# Finding a chosen mean nearest-neighbour distance in one of the crystals that contain bismuth

Candidates: 14 crystals that contain bismuth. Wanted: a mean nearest-neighbour distance of 2.353 Å, tolerance 0.030 Å. The mean nearest-neighbour distance is computed candidate by candidate with SevenNet-l3i5+D3(BJ) in SevenNet 0.13.0. Known mean atomic mass of each candidate:

| candidate | mean atomic mass (u) |
|---|---|
| BiSb3Se6 (R3m) | 105 |
| Bi2Te3 (R-3m) | 160 |
| Hg3Bi2S2Cl8 (C2/m) | 91 |
| Bi2Te2Se (R-3m) | 150 |
| InBi2SbTe4S2 (Pm) | 123 |
| BiSbTe3 (P2/m) | 143 |
| Bi2PICl2 (Pmn2_1) | 108 |
| LiBiSCl2 (Cmcm) | 64 |
| BiSbBr2O2 (Imma) | 87 |
| BiOF (Pbcm) | 81 |
| Bi2BrClO2 (Imma) | 94 |
| MnBi2Te4 (R-3m) | 140 |
| Bi2Sb2Te3Se3 (Cm) | 128 |
| AgBiO2 (P4mm) | 87 |

The search relies on earlier results for crystals that contain bismuth. In these, the mean nearest-neighbour distance is mostly larger where the mean atomic mass is higher.

MnBi2Te4 is calculated first. It gives 2.963 Å. That is too high. Next comes a crystal with a lower mean atomic mass: BiOF, at 81 u. It gives 2.347 Å. This crystal fits. The search is complete after two runs.